Lattice parameter a of ZnS (zinc blende) as a function of share of Zn replaced by Cd

For ZnS (zinc blende), the lattice parameter a is to be brought to 5.61 Å, within 0.02 Å, by choice of share of Zn replaced by Cd. Each run is a calculation with r2SCAN+D4 in the unnamed code. Admissible settings: 0, 25, 50, 75 and 100 %. No intermediate values can be computed.

The first run, at 25 %, gives 5.49 Å. The value is too low, and the direction is not yet known. A second run at 75 % gives 5.73 Å. A straight line through the last two runs reaches the target at about 50 %. The nearest available setting is 50 %, which gives 5.61 Å. The tolerance is met, so no further run is needed.